Finding the strain along [0001] under uniaxial stress that gives Au (P6_3/mmc) a chosen uniaxial stress

EAM calculations in LAMMPS are used to find the strain along [0001] under uniaxial stress at which the uniaxial stress of Au (P6_3/mmc) equals 1.0 GPa to within 0.2 GPa. Runs are available at -1.5, -0.75, +0.75 and +1.5 % and at no other settings.

Starting at +1.5 %, we get a result of 1.6 GPa. The value obtained so far is too high. Since more stretching needs more tensile stress, the next run uses -0.75 %, which gives -0.9 GPa. At +0.75 %, the available setting closest to the linear estimate of +0.96 % from the last two runs, the result is 0.9 GPa. The result is close enough to the target of 1.0 GPa, and no further runs are needed.